Screening of crystals that contain gold for a chosen maximum zone-centre phonon frequency without LO shift

Using the unnamed code with PBEsol, the maximum zone-centre phonon frequency without LO shift was computed candidate by candidate to find which of 12 crystals that contain gold comes to 139 cm⁻¹ within 20 cm⁻¹. Earlier calculations provide the mean nearest-neighbour distance of each candidate, as given in the table below.

<table>
<tr><th>candidate</th><th>mean nearest-neighbour distance (Å)</th></tr>
<tr><td>NbAuN2 (R-3m)</td><td>2.05</td></tr>
<tr><td>LiAu (NiAs type)</td><td>2.64</td></tr>
<tr><td>V8Au (I4/mmm)</td><td>2.52</td></tr>
<tr><td>Cu2AuSn3 (C2/m)</td><td>2.63</td></tr>
<tr><td>InAuTe2 (I-42d)</td><td>2.74</td></tr>
<tr><td>NaAuPb (Fmmm)</td><td>2.96</td></tr>
<tr><td>ScAuO2 (R-3m)</td><td>2.05</td></tr>
<tr><td>Ta8Au (I4/mmm)</td><td>2.82</td></tr>
<tr><td>AlAu2 (I4/mmm)</td><td>2.72</td></tr>
<tr><td>InCuAuSb (P3m1)</td><td>2.67</td></tr>
<tr><td>ThAu (Cmcm)</td><td>2.98</td></tr>
<tr><td>Co2AuSn (P4/mmm)</td><td>2.66</td></tr>
</table>

For crystals that contain gold, earlier results indicate that the maximum zone-centre phonon frequency without LO shift is mostly lower where the mean nearest-neighbour distance is larger. This relation was used to choose candidates.

The search opens with InCuAuSb, whose maximum zone-centre phonon frequency without LO shift comes out at 208 cm⁻¹. As the value is above the target, InAuTe2 is chosen next for its larger mean nearest-neighbour distance of 2.74 Å, and it gives 165 cm⁻¹. A straight line through the last two results puts the target at a mean nearest-neighbour distance of about 2.78 Å. Of the remaining candidates, Ta8Au comes nearest (2.82 Å) and gives 181 cm⁻¹. Against the expectation from the mean nearest-neighbour distance, Ta8Au moves the result away from the target, showing that other factors matter as well. As the value is above the target, NaAuPb is chosen next for its larger mean nearest-neighbour distance of 2.96 Å, and it gives 164 cm⁻¹. Too high. A crystal with a larger mean nearest-neighbour distance is chosen, ThAu (2.98 Å), and gives 134 cm⁻¹. This matches 139 cm⁻¹ within the tolerance, and the search ends with this crystal.